Calculations with PBEsol in VASP were used to find the share of Sb replaced by P giving GaAlSb2 (Cm) a volume per atom of 20.410 Å³, within 0.400 Å³. Runs were possible only at the following settings: 0, 25, 50, 75 and 100 %.

A first run at 0 % gave 28.939 Å³. After the first run at an extreme setting gave a value that was too high, the search was limited to settings on one side. The result for 50 % was 24.312 Å³. A straight line through the last two runs reached the target at about 92 %. The nearest setting available, 100 %, gave 20.280 Å³. This was close enough to 20.410 Å³, and the search was closed after three runs.

The table below records every run in the order in which it was carried out.

```
share replaced (%),volume per atom (Å³)
0,28.939
50,24.312
100,20.280
```